# Finding the biaxial strain in the (0001) plane that gives HfTiNbN3 (P3m1) a wanted density

Our aim is to tune the biaxial strain in the (0001) plane until the density of HfTiNbN3 (P3m1) equals 9.41 g/cm³ within 0.01 g/cm³, with every step computed using PBE in VASP. Runs can be made at -2.4, -1.6, -0.8 and 0 %, but not at values in between or beyond these.

A first calculation at 0 % returns 9.33 g/cm³.
The result up to this point is too low. It is known that stretching a crystal usually lowers its density, so the setting has to be shifted accordingly, and with -0.8 % the calculation gives 9.41 g/cm³.
This lies within the tolerance of the target, so the search ends here.